Which of 9 crystals that contain zirconium has a formation energy of −1.4183 eV/atom, to within 0.0800 eV/atom? To answer this, the formation energy is calculated candidate by candidate with r2SCAN, using the unnamed code. Earlier calculations provide the mean nearest-neighbour distance for every candidate, and these values are collected in the table below.

| candidate | mean nearest-neighbour distance (Å) |
|---|---|
| ZrHf2CN2 (Imm2) | 2.27 |
| Zr3TiSe8 (Pmm2) | 2.57 |
| ZrNbN2 (P-6m2) | 2.23 |
| ZrTi2VN4 (C2/m) | 2.09 |
| ZrHfCd2O6 (Fm-3m) | 2.21 |
| ScZrTaO6 (P4_2nm) | 2.01 |
| ZrO2 (P4_2/nmc) | 2.07 |
| ZrO2 (fluorite) | 2.20 |
| Zr3WO8 (P1) | 2.05 |

Since earlier results for crystals that contain zirconium show a higher formation energy mostly accompanying a larger mean nearest-neighbour distance, this relation serves as a guide in the search.

The first candidate is ZrHf2CN2, for which the formation energy comes out as −1.7039 eV/atom.

To raise the value toward the target, a crystal with a larger mean nearest-neighbour distance is chosen next: Zr3TiSe8, at 2.57 Å, which gives −1.3795 eV/atom.

This lies within the tolerance around the target of −1.4183 eV/atom, so this crystal is the one sought, found after two runs.